The density of HfGe2N4 (Cc) as a function of the biaxial strain in the (100) plane

At which biaxial strain in the (100) plane does the density of HfGe2N4 (Cc) reach 7.332 g/cm³, within 0.008 g/cm³? We answer this with SevenNet-0 calculations in SevenNet. Runs are only possible at the following settings: 0, +0.5, +1 and +1.5 %.

The first run, at 0 %, gives 7.433 g/cm³.

It is well established that stretching a crystal usually lowers its density. With the current value too high, the sensible next choice is +1 %, and it yields 7.333 g/cm³.

Since this lies within the tolerance, no further runs are needed.